Searching among crystals that contain lead for a wanted band gap

Among 10 crystals that contain lead, one with a band gap of 2.238 eV is wanted. Results within 0.200 eV count as a match. The band gap comes from PBE0@PBE calculations in GPAW 26.7.0, done for one candidate after another. These calculations start from structures that had already been relaxed with PBEsol. Each candidate has a known mean atomic mass. These values are given below.

| candidate | structure | mean atomic mass (u) |
|---|---|---|
| ZnPbS2 | Cm | 84.17 |
| Ga2PbO4 | Cc | 58.66 |
| SrHf2PbO6 | Fm-3m | 74.78 |
| CsPbI3 | cubic perovskite | 144.16 |
| CdPbSe2O6 | Pm | 57.35 |
| Na2SnPbI6 | P4/mmm | 113.33 |
| Li2PbSb2O7 | I4/mmm | 48.05 |
| Li8PbO6 | R-3 | 23.91 |
| BaSn2PbS4 | C2/m | 88.77 |
| Ba2PbSb2 | Cmc2_1 | 145.08 |

Among crystals that contain lead, a higher mean atomic mass mostly goes with a smaller band gap. This is known from earlier results. It helps us choose the next candidate.

First, Li8PbO6 is calculated. The result is 4.751 eV. This is too high. The next choice is ZnPbS2, which has a higher mean atomic mass of 84.17 u. Its result is 2.229 eV. This crystal meets the target. No further candidates need to be checked.